**Finding a crystal with a given effective electron mass among crystals of space group R32**

Here is the question. Which of these 12 crystals of space group R32 has an effective electron mass of 0.29 mₑ, within 0.02 mₑ? We calculate the effective electron mass one candidate at a time, with PBEsol in GPAW. The structures were relaxed beforehand. That was done with PBE.

First, the known values. Earlier calculations give each candidate's minimum direct gap, as listed here.

```json
[
  {"candidate": "LaAl2BiO6", "minimum direct gap (eV)": 2.67},
  {"candidate": "LuInO3", "minimum direct gap (eV)": 2.21},
  {"candidate": "GaInO3", "minimum direct gap (eV)": 1.52},
  {"candidate": "LaYAl2O6", "minimum direct gap (eV)": 4.53},
  {"candidate": "LuYO3", "minimum direct gap (eV)": 4.16},
  {"candidate": "LaYGa2O6", "minimum direct gap (eV)": 3.43},
  {"candidate": "LaLuSc2O6", "minimum direct gap (eV)": 3.70},
  {"candidate": "BaHfAl2O6", "minimum direct gap (eV)": 3.14},
  {"candidate": "ScGaO3", "minimum direct gap (eV)": 3.62},
  {"candidate": "AlInO3", "minimum direct gap (eV)": 2.53},
  {"candidate": "LuGaO3", "minimum direct gap (eV)": 2.75},
  {"candidate": "Ca2SiCO6", "minimum direct gap (eV)": 3.90}
]
```

We can lean on earlier results for crystals of space group R32. In those, the effective electron mass is mostly larger where the minimum direct gap is larger. So we pick candidates with that in mind.

1. The first candidate is LuYO3. Its effective electron mass comes out at 0.41 mₑ.
2. Above target. We go to Ca2SiCO6, with its smaller minimum direct gap of 3.90 eV, and get 0.70 mₑ.
3. That is a step back. Ca2SiCO6 moved away from the target, against the trend. So the minimum direct gap alone does not decide it. With the result above the target, the next choice is LuGaO3, which has a smaller minimum direct gap of 2.75 eV. Its result is 0.29 mₑ.

This is close enough to 0.29 mₑ. So this crystal is the one we wanted.